At what biaxial strain in the (001) plane does the density of CuBiSeCl2 (Cmcm) come to 6.10 g/cm³, within 0.01 g/cm³? Calculations with rev-vdW-DF2 in Quantum ESPRESSO will settle this. We should keep in mind that runs can only be made at the following settings: 0, +0.8, +1.6 and +2.4 %.

A first run at +2.4 % yields 5.90 g/cm³. The value so far is too low. Since stretching a crystal usually lowers its density, the next setting should lie on the side this indicates, and so we take +0.8 %, which gives 6.04 g/cm³. The straight line through the two most recent results crosses the target close to +0.11 %. So we run at 0 %, the nearest setting, and get 6.10 g/cm³. That lies within the tolerance of the target, so the search ends here.

The table below lists every run described above, in the order in which they were made.

\begin{tabular}{lr}
\hline
strain (\%) & density (g/cm³) \\
\hline
2.4 & 5.90 \\
0.8 & 6.04 \\
0 & 6.10 \\
\hline
\end{tabular}